Share of Br replaced by Cl needed for a chosen maximum zone-centre vibration frequency in CuBr (zinc blende)

At what share of Br replaced by Cl does the maximum zone-centre vibration frequency of CuBr (zinc blende) reach 224 cm⁻¹, within 4 cm⁻¹? Calculations with PBEsol in VASP were used to find out. Calculations are available only at the following settings: 0, 25, 50, 75 and 100 %.

The search begins at 100 %, which gives 255 cm⁻¹.

The first run sat at one end of the available settings and its value came out too high. That leaves only the settings on one side, so the next run uses 75 %, which gives 248 cm⁻¹.

The last step went the right way but not far enough, so the next run is at 50 %, further on. It gives 240 cm⁻¹.

That moved toward the target without reaching it. Going further, to 25 %, gives 226 cm⁻¹.

That is close enough to the target of 224 cm⁻¹, and the search ends.

The following table gathers the runs described above, listed in the sequence in which they were made.

```
share replaced (%)  max. vibration at Γ (cm⁻¹)
100                                        255
75                                         248
50                                         240
25                                         226
```